This example shows how to search for the biaxial strain in the (10-10) plane that brings the volume per atom of YZnPO (R-3m) to 15.85 Å³, within 0.03 Å³. Each run is a PET-OMAD-S calculation in UPET. You cannot pick any setting you like, though. A run can be carried out at -1.6, -0.8, 0, +0.8 and +1.6 % only.

Starting at 0 %, we obtain 16.00 Å³. At the moment the value is too high. It helps to recall that stretching a crystal usually gives it more volume. Following this, we choose -0.8 %, and the result is 15.84 Å³. This lies within the tolerance, so the search is finished after two runs. An interpolation between the runs suggests that exactly 15.85 Å³ lies at about -0.750 %.